### Screening of crystals of space group P6_3/mmc for a given formation energy

Which of 12 crystals of space group P6_3/mmc has a formation energy of -0.745 eV/atom, within 0.090 eV/atom? Candidates are run in turn with r2SCAN+D3(BJ) in the unnamed plane-wave code. Table of mean nearest-neighbour distances for all candidates, taken from earlier calculations:

| candidate | mean nearest-neighbour distance (Å) |
|---|---|
| LiTaO2 | 2.1005 |
| Ti3AlN2 | 2.1929 |
| LiCuS | 2.4006 |
| InS | 2.5203 |
| NbS2 | 2.4723 |
| MgMoN2 | 2.1183 |
| GeO2 | 1.7125 |
| InTe | 2.8129 |
| SiO2 | 1.6004 |
| Ti2In | 2.7513 |
| InSe | 2.6431 |
| LaTe2 | 3.2112 |

Among crystals of space group P6_3/mmc, a larger mean nearest-neighbour distance has mostly gone with a higher formation energy in earlier results, and the search uses this to choose the next candidate.

1. First candidate: LiCuS. Calculated formation energy: -0.848 eV/atom.
2. Below target. The next candidate, InS, has a larger mean nearest-neighbour distance of 2.5203 Å and returns -0.762 eV/atom.

This is the crystal that was looked for, and the search ends.